The surface energy of InAlN2 (P3m1) should come to 1.465 J/m², within 0.010 J/m². The thickness of a film with (11-20) faces that achieves this is sought with PBE in Quantum ESPRESSO 7.5. The available settings are 5, 6.7, 8.3 and 10 Å, and nothing in between can be run.

A first calculation at 6.7 Å returns 1.315 J/m². That is too low. One run cannot show which way to go, so a second one follows at 8.3 Å. It gives 1.304 J/m². The last step went the wrong way. Next comes 5 Å, on the other side. It gives 1.463 J/m². This lies within the tolerance. Done in three runs.